## Control of the biaxial strain in its plane to set the minimum optical phonon frequency of WS2 (single layer)

Calculations with LDA (GPAW) are used to find the biaxial strain in its plane that brings the minimum optical phonon frequency of WS2 (single layer) to 294.59 cm⁻¹, within 0.60 cm⁻¹. Calculations are available only at the following settings: -1.5, 0, +1.5 and +3 %.

At +3 %, the initial calculation yields 290.36 cm⁻¹. With the first result, obtained at the end of the range, lying below the target, the remaining candidates all lie on one side. 0 % follows and yields 298.81 cm⁻¹. A straight line through the last two runs reaches the target at about +1.5 %. The nearest available setting, +1.5 %, gives 294.98 cm⁻¹. With this result inside the tolerance, the search concludes after three runs.

The runs, in chronological order, are summarized in the following table.

```json
[
  {"strain (%)": 3, "min. optical phonon at Γ (cm⁻¹)": 290.36},
  {"strain (%)": 0, "min. optical phonon at Γ (cm⁻¹)": 298.81},
  {"strain (%)": 1.5, "min. optical phonon at Γ (cm⁻¹)": 294.98}
]
```